We determine the biaxial strain in the (0001) plane at which the volume per atom of Li2AgAuSn2 (P-6m2) reaches 18.633 Å³ to within 0.050 Å³, using LDA calculations in GPAW. The search is restricted to the discrete settings -2, -1, 0, +1 and +2 %.

The search begins at 0 %, where the value is 18.399 Å³. The result to date is too low. It is established that stretching a crystal usually gives it more volume, so the search continues with +2 %, for which a value of 18.887 Å³ is obtained. A linear estimate based on the last two runs places the target near +1.0 %. The closest setting available is +1 %, which yields 18.665 Å³. This value meets the target within the tolerance, and no further calculations are required.